Search among crystals that contain aluminium for a chosen elastic constant C44

Which of 9 crystals that contain aluminium has an elastic constant C44 of 25 GPa, within 4 GPa? The elastic constant C44 is calculated for one candidate at a time with PW91 in GPAW 26.7.0. The formation energies of the candidates come from earlier calculations. They are as follows.

```
candidate,formation energy (eV/atom)
ScAl3 (Cu3Au type),-0.469
ScAlN2 (P4/mmm),-1.431
AlSb (wurtzite),-0.209
AlSb (zinc blende),-0.216
YAlN2 (P4/mmm),-1.058
AlAs (zinc blende),-0.529
Al3Rh (Cu3Au type),-0.483
LuAl3 (Cu3Au type),-0.416
LiAl3 (Cu3Au type),-0.115
```

For crystals that contain aluminium, the elastic constant C44 mostly falls as the formation energy rises. Earlier results show this. The choice of the next candidate follows it.

1. The first run is for ScAl3. Its elastic constant C44 is 66 GPa.
2. Too high. AlSb (wurtzite) is chosen next for its higher formation energy of -0.209 eV/atom. The result is 23 GPa.

The search ends with this crystal, after two runs. Its result is within the tolerance.